Target: a defect formation energy of 2.076 eV, within 0.100 eV, among 13 iron vacancies. Each candidate is calculated in turn with PBEsol in Quantum ESPRESSO 7.5. Known values of the maximum shift of a host atom, from earlier calculations, are as follows.

| candidate | crystal structure | defect | max. shift of a host atom (Å) |
|---|---|---|---|
| AlFeCo2 | Heusler | Fe vacancy, cell of 31 atoms | 0.039 |
| Mn3Fe5 | Im-3m | Fe vacancy (next to 8 Fe), cell of 31 atoms | 0.065 |
| Ba3TiFe2O9 | P-3m1 | Fe vacancy (site 3 of 3), cell of 29 atoms | 0.145 |
| Fe7Co | I4/mmm | Fe vacancy (site 1 of 3), −2.4% biaxial strain in the (001) plane, cell of 31 atoms | 0.075 |
| FeNi6Pt | P4/mmm | Fe vacancy, cell of 31 atoms | 0.035 |
| Fe2Se3O9 | P6_3/m | Fe vacancy, cell of 27 atoms | 0.903 |
| Fe3Pt | Cu3Au type | Fe vacancy, cell of 31 atoms | 0.070 |
| FeOF | Pmn2_1 | Fe vacancy, cell of 23 atoms | 0.230 |
| NbFeSb | half-Heusler | Fe vacancy, cell of 23 atoms | 0.093 |
| AlFe3Co2 | P4/mmm | Fe vacancy (8-fold site), cell of 23 atoms | 0.069 |
| FePt3 | Cu3Au type | Fe vacancy, cell of 31 atoms | 0.010 |
| FePd3 | Cu3Au type | Fe vacancy, cell of 31 atoms | 0.003 |
| FeSi | P2_13 | Fe vacancy, cell of 31 atoms | 0.190 |

For iron vacancies, earlier results link a larger maximum shift of a host atom to a higher defect formation energy in most cases. The choice of candidates follows that trend. A first calculation for the Fe vacancy in Mn3Fe5 returns 2.678 eV. Next, the Fe vacancy in FePd3, picked for its smaller maximum shift of a host atom of 0.003 Å because the last value was too high. It returns 1.440 eV. The next choice follows a straight line through the last two results, which reaches the target at a maximum shift of a host atom near 0.035 Å. Nearest remaining is the Fe vacancy in FeNi6Pt (0.035 Å), with 2.064 eV. This is the crystal the search was looking for, so it ends here.